We look for the pressure at which InAlN2 (P-6m2) has a minimum direct gap of 1.80 eV. A difference of 0.03 eV is allowed. The runs use PBE in Quantum ESPRESSO. The available settings are 0, 4, 8 and 16 GPa. Runs at any other setting are not possible.

We begin with 0 GPa and obtain 1.13 eV. The first run used the setting at one end of the range, and its result was too low. Only settings on one side remain. The next run uses 8 GPa and gives 1.50 eV. A linear estimate puts the target at about 14.5 GPa. We choose the nearest setting, 16 GPa. The run gives 1.80 eV. This meets the target. The search is over after three runs.

All runs described above are listed here in order.

```
pressure (GPa)  minimum direct gap (eV)
0                                  1.13
8                                  1.50
16                                 1.80
```